# Tuning the density of Cu (fcc) by biaxial strain in the (001) plane

Target: a density of 8.99 g/cm³ for Cu (fcc), within 0.01 g/cm³. Setting: biaxial strain in the (001) plane. Method: MEAM in LAMMPS 22 Jul 2025. Calculations are available only at -0.8, 0, +0.8 and +1.6 %.

A first run at 0 % yields 8.95 g/cm³. Because stretching a crystal usually lowers its density, a result that is too low points to -0.8 %. That setting gives 8.99 g/cm³. This is within the tolerance of the target, so the search stops.